The task is to pick, from 10 crystals of four elements, one with an effective electron mass of 0.388 mₑ, allowing 0.030 mₑ either way. The effective electron mass of each candidate is calculated with LDA in CP2K 2026.2, one at a time. The following table gives, for each candidate, the band gap found in earlier calculations.

| candidate | structure | band gap (eV) |
|---|---|---|
| MgZnHgS3 | P3m1 | 0.730 |
| Ga2In4AsP5 | Cm | 0.605 |
| Y2ScGaN4 | R-3m | 0.453 |
| Y3AlInN5 | R3m | 0.894 |
| ScPb2SbO6 | Imm2 | 2.657 |
| AlGaBN3 | P3m1 | 2.780 |
| AlGa2SbAs2 | Cm | 0.610 |
| Y2VPO8 | I-4m2 | 3.017 |
| Si2GeSn3N8 | Cm | 1.423 |
| Cs2TiAg2Te4 | P4_2/mcm | 0.806 |

To choose among the candidates, we relied on a trend seen in earlier results for crystals of four elements: a larger band gap mostly goes with a larger effective electron mass. We begin the search with ScPb2SbO6 and obtain an effective electron mass of 0.351 mₑ. That is too low. The next candidate should have a larger band gap, so we choose AlGaBN3, with 2.780 eV, and obtain 0.402 mₑ. This is the crystal we were looking for, so the search ends here after two runs.